The question here is which of 14 point defects in crystals that contain zinc has a defect formation energy of -2.769 eV, within 0.300 eV. We calculate the defect formation energy for one candidate at a time, using PBEsol in Quantum ESPRESSO.

The table below gives the maximum shift of a host atom for each candidate, taken from earlier calculations.

| candidate | crystal structure | defect | max. shift of a host atom (Å) |
|---|---|---|---|
| MgZn2Cd3O6 | P3m1 | O vacancy (site 3 of 6), cell of 35 atoms | 0.3 |
| ZnCd2SeS2 | P3m1 | F interstitial, cell of 25 atoms | 0.3 |
| Zn2SeS | P-4m2 | Se vacancy, cell of 31 atoms | 0.7 |
| MgZnCdO3 | P3m1 | Cd vacancy, cell of 23 atoms | 0.1 |
| ZnCd3S4 | Cm | Zn-on-Cd antisite (site 1 of 3), cell of 32 atoms | 0.2 |
| MgZn2CdO4 | Pm | Cd vacancy, cell of 31 atoms | 0.4 |
| ZnSnN2 | R3m | Zn vacancy, cell of 27 atoms | 0.2 |
| ZnCd5O6 | P-3m1 | Zn-on-Cd antisite (site 2 of 3), cell of 36 atoms | 0.1 |
| Zn5CdS6 | P3m1 | S vacancy (site 2 of 6), cell of 47 atoms | 0.6 |
| ZnO | rock salt | O vacancy, cell of 31 atoms | 0.1 |
| MgZnO2 | R-3m | Mg-on-Zn antisite, cell of 28 atoms | 0.0 |
| Zn2Al3GaO8 | R-3m | O vacancy (next to 3 Al and 1 Zn), cell of 27 atoms | 0.4 |
| ZnGeN2 | R-3m | Zn vacancy, cell of 27 atoms | 0.1 |
| MgZn4O5 | Cm | O vacancy (site 1 of 5), cell of 29 atoms | 0.2 |

Earlier results for point defects in crystals that contain zinc show that those with a larger maximum shift of a host atom mostly also have a higher defect formation energy. We used this to guide the choice of candidates.

The search begins with the Zn vacancy in ZnGeN2. Its defect formation energy is 2.267 eV. To bring the value down, we take the Mg-on-Zn antisite in MgZnO2, which has a smaller maximum shift of a host atom (0.0 Å). This gives -2.873 eV. This crystal is the one the search was after. Finding it took two runs in total.